# Search over biaxial strain in the (001) plane for a chosen elastic constant C44 of SnO2 (rutile)

The aim was to find the biaxial strain in the (001) plane at which the elastic constant C44 of SnO2 (rutile) reached 93 GPa, within 1 GPa. This was determined by calculations with PBEsol in Quantum ESPRESSO. At no setting other than -2.4, -1.6, -0.8 and 0 % was a run possible.

The search began at 0 %, where the calculation gave 89 GPa. The first run, at an extreme setting, had fallen short of the target. With only one direction open, −0.8 % came next. Its result was 92 GPa. The result lay within the tolerance around the target of 93 GPa, so no further run was made.